For TiTaC2 (P4/mmm), the pressure is sought at which the lattice parameter a equals 3.0548 Å, with a tolerance of 0.0020 Å. The values are obtained from calculations with PBEsol in GPAW. Only the settings 0, 5, 10 and 15 GPa are accessible to calculation.

At 0 GPa, the first run produces a value of 3.1021 Å. It is known that pressure usually shortens the lattice parameters. As the value at this stage is too high, the search proceeds to 5 GPa, which gives 3.0858 Å.

A straight line through the last two runs reaches the target at about 14.5 GPa. The nearest available setting is 15 GPa, which gives 3.0561 Å. This value lies within the tolerance, and the search concludes.